Target: a volume per atom of 14.7 Å³ ± 0.1 Å³ for Ni2PtSi3Ge3 (Amm2). Setting varied: pressure. Method: PBEsol in VASP. Runs are available only at 0, 4, 8, 12 and 16 GPa.

At 16 GPa, the starting point, the result is 13.2 Å³. The result so far is too low. Since pressure lowers the volume per atom, the next run uses 8 GPa, which gives 13.8 Å³. From the last two runs, a straight line places the target at roughly -4.0 GPa, so the nearest available setting, 0 GPa, is run next and gives 14.7 Å³. This meets the target of 14.7 Å³ within the allowed deviation. No further runs are needed.

The complete set of runs, in the order they were made, appears in the table below.

| pressure (GPa) | volume per atom (Å³) |
|---|---|
| 16 | 13.2 |
| 8 | 13.8 |
| 0 | 14.7 |